# Finding a crystal with a given mean nearest-neighbour distance among crystals of three elements

I wanted to find which of 13 crystals of three elements has a mean nearest-neighbour distance of 2.649 Å, within 0.030 Å, calculating the mean nearest-neighbour distance for one candidate at a time with MACE-MPA-0 in MACE. Known mean atomic mass of the candidates:

| candidate | structure | mean atomic mass (u) |
|---|---|---|
| CdZnS2 | R3m | 60.48 |
| Al6AsP5 | P3m1 | 32.64 |
| Mn3Co3Sn2 | P-4m2 | 72.38 |
| Ti3CO8 | R3m | 23.63 |
| YGaBi2 | P3m1 | 144.15 |
| AlAgSn | I4mm | 84.52 |
| ZrSnO4 | I-4m2 | 45.66 |
| BaSnS3 | Imma | 70.44 |
| CaTiO3 | Imma | 27.19 |
| CoCuSn8 | C222 | 107.22 |
| In2Ni3Sn | P6/mmm | 87.40 |
| Al3Ga2P5 | Cm | 37.53 |
| Ti4SiGe3 | Cm | 54.68 |

Earlier results for crystals of three elements show that those with a higher mean atomic mass mostly have a larger mean nearest-neighbour distance. I use this to guide the choice.

1. I started with AlAgSn and obtained 2.902 Å.
2. The result is above the target. Next came Ti4SiGe3, with a lower mean atomic mass of 54.68 u, which gave 2.572 Å.
3. A straight line through the last two results puts the target at a mean atomic mass of about 61.64 u. Of the remaining candidates, CdZnS2 comes nearest (60.48 u), and it gave 2.410 Å.
4. Against the rule of thumb, CdZnS2 moved away from the target. Since the mean atomic mass does not decide everything, I carried on. Since the value falls short of the target, I took Mn3Co3Sn2, whose mean atomic mass is higher at 72.38 u. The result was 2.670 Å.

That matches the target of 2.649 Å within the tolerance, so this is the crystal I was after.